Among 10 crystals that contain zinc, we look for one with a band gap of 1.11 eV, to within 0.09 eV. Candidates are calculated one after another with PBEsol in VASP 6.6.1. The geometries are those obtained by relaxing each crystal with r2SCAN.

The mean atomic mass of each candidate is already known and is listed below.

| candidate | mean atomic mass (u) |
|---|---|
| Zn3Pb3Se4S2 (P4mm) | 99.8 |
| LaZnSbS (P4/nmm) | 89.5 |
| Mg3Zn2Cd3Se8 (Pm) | 73.3 |
| CdZnS2 (P6_3mc) | 60.5 |
| Ti2ZnGeO6 (R3) | 33.0 |
| Zn3Ag3Sn2 (Pmm2) | 94.6 |
| CsLiZnF4 (P4/mmm) | 40.2 |
| Mg4Zn2CdO7 (C2/m) | 32.3 |
| Mg4Zn3O7 (C2/m) | 29.0 |
| Mg3Zn2Cd3Te8 (Pm) | 97.6 |

Earlier results for crystals that contain zinc show that those with a higher mean atomic mass mostly have a smaller band gap. This guides the choice of the next candidate. Starting with Zn3Pb3Se4S2, the band gap comes out as 0.00 eV. Below the target: the next choice is CdZnS2, with a lower mean atomic mass of 60.5 u, giving 1.24 eV. This is too high, so the next candidate has a higher mean atomic mass: Mg3Zn2Cd3Se8, at 73.3 u. It gives 1.14 eV. Its value matches the target of 1.11 eV within the tolerance, so this is the crystal we were looking for.